The goal was to find, among 12 crystals that contain nitrogen, a crystal with an elastic constant C11 of 389.3 GPa, give or take 10.0 GPa. Candidates were calculated one by one with MACE-MPA-0 in MACE 0.3.16. For each candidate, the formation energy was known from previous calculations. These values are collected in the following table.

```
candidate   structure  formation energy (eV/atom)
Cs2Zn3N2O      P6/mmm                      -0.054
Ge3Sn3P2N6        P-6                       0.190
TaMoN2         P4/mmm                      -0.527
ZrHf5C2N4       P-3m1                      -1.550
Ga4InN5          R-3m                       0.055
Zr3CrN4          R-3m                      -1.375
RbTiCuN2        P-4m2                      -0.528
GaAlN2           P3m1                      -0.992
Sc4GaN5          R-3m                      -1.575
Zr2W3N5          R-3m                      -0.670
Fe3ReN          Pm-3m                       0.114
Sc2AlInN4      I4/mmm                      -1.116
```

Previous calculations on crystals that contain nitrogen had shown a tendency for the elastic constant C11 to be lower when the formation energy was higher. That tendency guided which candidate came next.

1. The first candidate was Sc4GaN5, with an elastic constant C11 of 403.9 GPa.
2. With the result too high, the next pick was ZrHf5C2N4, whose formation energy was higher at -1.550 eV/atom. It gave 483.1 GPa.
3. With ZrHf5C2N4, the result drifted away from the target, showing that the formation energy was not the whole story. The search carried on. Since the value was above the target, GaAlN2 was tried next, with a higher formation energy of -0.992 eV/atom. The result was 322.2 GPa.
4. Joining the last two results with a straight line suggested a formation energy near -1.225 eV/atom. Sc2AlInN4, at -1.116 eV/atom, was the nearest remaining choice and gave 337.8 GPa.
5. A linear estimate from the last two results pointed to a formation energy of roughly -1.525 eV/atom. The closest candidate left was Zr3CrN4 (-1.375 eV/atom), which gave 393.2 GPa.

The match was close enough to 389.3 GPa, and the search among the crystals ended with this one.